The question is which biaxial strain in the (0001) plane brings the band gap of K4NaCl5 (R-3m) to 5.028 eV, within 0.010 eV. Runs with PBE in Quantum ESPRESSO are used to find it. Runs could be carried out at -1.2, 0, +1.2 and +2.4 % and at no other setting.

The initial setting is 0 %. It gives 4.953 eV.
The value falls short of the target. A second setting, −1.2 %, is tried to see how the result responds. It gives 5.023 eV.
This value is within the tolerance. The search ends after two runs.